# A search among single layers for a given effective hole mass

We look for a crystal among 8 single layers whose effective hole mass is 0.60 mₑ, to within 0.05 mₑ. Each candidate is calculated in turn with GLLB-SC, using GPAW 26.7.0. The crystal structures used here had been relaxed beforehand with r2SCAN+rVV10. For each candidate, the band gap is already known from previous calculations. The values are:

```
candidate  band gap (eV)
PbO                 4.95
SnPS3               2.82
MoTe2               1.55
WTe2                1.48
SnO                 4.29
GeO                 4.61
BN                  7.92
MoO3                3.45
```

Earlier results for single layers show that those with a larger band gap mostly have a larger effective hole mass. This guides the choice of the next candidate.

We start with WTe2, which gives 0.39 mₑ. The result lies below the target. We therefore move to a larger band gap and calculate MoTe2 (1.55 eV), which yields 0.63 mₑ. It matches the target of 0.60 mₑ within the tolerance, and the search stops after two runs.